Question: at which shear strain between [001] and [100] does the minimum direct gap of MgH2 (rutile) reach 4.305 eV, within 0.006 eV? The answer is obtained from AM05 calculations in SIESTA. Calculations are available only at 0, +2.25, +4.5 and +6.75 %.

At 0 %, the calculation yields 4.320 eV. Run 1 was placed at a boundary setting and returned a value above the target. All remaining candidates lie on one side of it. The next run, at +2.25 %, returned 4.292 eV. No setting meets the tolerance. The neighbouring settings 0 % and +2.25 % bracket the target 4.305 eV, but neither result is close enough. The closest is +2.25 %, with 4.292 eV. Linear interpolation between the two results reaches the target at about +1.2 %.